**Adjusting share of Se replaced by S to reach a target lattice parameter b for CdSe (wurtzite)**

Search over share of Se replaced by S for CdSe (wurtzite): the lattice parameter b should come to 7.453 Å within 0.020 Å. Calculations: PBEsol, ABINIT 10.8.3. Only the settings 0, 25, 50, 75 and 100 % are open for runs.

First run at 100 %: 7.143 Å. The first run used a setting at one end of the available range, and its value came out too low. Only settings on one side remain, so the next run uses 50 %. It gives 7.296 Å. Still short of the target. Going further, to 25 %, gives 7.372 Å. Continuing in the same direction to 0 % gives 7.450 Å. This is within the tolerance, so the search ends.

The runs described so far, in the order they were made:

\begin{tabular}{lr}
\hline
share replaced (\%) & b (Å) \\
\hline
100 & 7.143 \\
50 & 7.296 \\
25 & 7.372 \\
0 & 7.450 \\
\hline
\end{tabular}